Maximum zone-centre vibration frequency of Ge2CO2 (I-4m2) as a function of share of Ge replaced by Si

Which share of Ge replaced by Si gives Ge2CO2 (I-4m2) a maximum zone-centre vibration frequency of 849 cm⁻¹, within 9 cm⁻¹? Runs with PBE+D3(BJ) in VASP settle it. The available settings are 0, 25, 50, 75 and 100 %, and no others can be run.

First run: 100 %, result 955 cm⁻¹. Starting at the extreme setting left a value that is too high. Every remaining setting lies on one side. The next run uses 75 % and gives 923 cm⁻¹. A straight line through the last two runs reaches the target at about 17 %. The nearest available setting is 25 %, which gives 848 cm⁻¹. This is within the tolerance of the target, so the search ends.